The aim here is to find the pressure at which Pd2Ge (P6_3/mmc) has a lattice parameter a of 4.275 Å to within 0.003 Å. We address this with PBE in GPAW. Runs are available at 0, 2.5, 5, 7.5 and 10 GPa and at no other settings.

A first run at 0 GPa returns 4.319 Å. The value so far is too high. Since pressure usually shortens the lattice parameters, the next run moved to 5 GPa, which gave 4.291 Å. The linear estimate based on the last two runs is about 7.9 GPa. Running at 7.5 GPa, the nearest setting on offer, gives 4.277 Å. This meets the target of 4.275 Å within the tolerance, which concludes the search.